Locating the pressure at which Eu2ZnCd (P4/mmm) reaches a set volume per atom

The question for Eu2ZnCd (P4/mmm) is which pressure gives a volume per atom of 24.909 Å³ within 0.080 Å³. Runs with PBEsol in VASP 6.6.1 settle it. Only the settings 0, 1, 2 and 3 GPa can be computed, and the search is restricted to them.

The first run, at 0 GPa, gives 26.007 Å³. So far the result is too high. It is known that pressure lowers the volume per atom. This points to 1 GPa as the next setting, which yields 25.411 Å³. A linear estimate from the last two runs puts the target near 1.8 GPa. We run at 2 GPa, the closest available setting, and obtain 24.869 Å³. That meets the target of 24.909 Å³ within the tolerance. The search ends after three runs.